Target for this series: a mean nearest-neighbour distance of 2.256 Å for Hf2CN (R-3m), within 0.001 Å, by adjusting the biaxial strain in the (0001) plane. Calculations are done with MACE-MPA-0 in MACE. Only the settings -1, -0.5, 0, +0.5 and +1 % were available for the calculations.

Starting at +1 %, the calculation yielded 2.273 Å. The present result is too high, and because stretching a crystal usually moves its atoms apart, the appropriate side of the range is clear. The next run, at 0 %, returned 2.264 Å. According to a linear estimate based on the last two runs, the target lies at about -0.89 %. The nearest possible setting is -1 %, and it gave 2.256 Å. The result agrees with the target of 2.256 Å within the tolerance, so no further runs are needed. The search took three runs.